**Which biaxial strain in the (0001) plane gives ZrTi2MoN4 (R3m) the wanted density**

The target was a density of 6.88 g/cm³ for ZrTi2MoN4 (R3m), within 0.01 g/cm³, reached by varying the biaxial strain in the (0001) plane. The calculations used PET-MAD-S 1.6 in UPET 0.3.1. Runs were possible only at -1.5, -1, -0.5 and 0 %.

The first run, at 0 %, gave 6.85 g/cm³. It is known that stretching a crystal usually lowers its density. Because the current value was too low, −1 % was chosen next. It gave 6.91 g/cm³.

The last two results, joined by a straight line, pointed to about −0.50 %. The nearest setting was −0.5 %, which gave 6.88 g/cm³. This was close enough to 6.88 g/cm³ to end the search. In total it took three runs.